# The share of Co replaced by Ni that gives FeCoSn2 (P6/mmm) a chosen volume per atom

The target is a volume per atom of 17.66 Å³ for FeCoSn2 (P6/mmm), within 0.01 Å³. The setting to vary is share of Co replaced by Ni. Each run uses PBE in VASP 6.6.1. The settings at which a calculation may be performed are restricted to 0, 33.3, 66.7 and 100 %.

The first result is 17.75 Å³. It comes from the run at 66.7 %. Too high so far. One point cannot show the trend. The next run is at 33.3 %, and it gives 17.66 Å³. This is within the tolerance. The search ends here.